Among 11 crystals of three elements, we searched for one with a formation energy of −0.5319 eV/atom, within 0.1000 eV/atom, calculating one candidate at a time with VASP at the SCAN+rVV10 level.

From earlier calculations, the volume per atom is available for all candidates. These values are listed below.

<table>
<tr><th>candidate</th><th>structure</th><th>volume per atom (Å³)</th></tr>
<tr><td>Al3AsP2</td><td>I-4m2</td><td>21.096</td></tr>
<tr><td>LiNbSe3</td><td>R3c</td><td>22.055</td></tr>
<tr><td>MgZn3Se4</td><td>P-4m2</td><td>23.229</td></tr>
<tr><td>Ba4CaO5</td><td>I4/m</td><td>19.495</td></tr>
<tr><td>MgHfO3</td><td>R-3</td><td>11.187</td></tr>
<tr><td>Ag2MoO4</td><td>spinel</td><td>14.055</td></tr>
<tr><td>CdPbSe2</td><td>P4/mmm</td><td>25.851</td></tr>
<tr><td>HfCdO3</td><td>R-3</td><td>12.918</td></tr>
<tr><td>In2TeSe</td><td>Fmmm</td><td>30.055</td></tr>
<tr><td>Cd2TeSe</td><td>I-42d</td><td>31.267</td></tr>
<tr><td>Cd4TeS3</td><td>P-43m</td><td>27.229</td></tr>
</table>

The choice among the candidates is guided by earlier results for crystals of three elements, in which a larger volume per atom mostly came with a higher formation energy. The search starts with Ba4CaO5, which yields a formation energy of −2.9187 eV/atom. Since the result falls short of the target, we moved to a larger volume per atom and calculated Cd2TeSe (31.267 Å³), obtaining −0.5475 eV/atom. With this result, the search has found the crystal it was looking for, after two runs.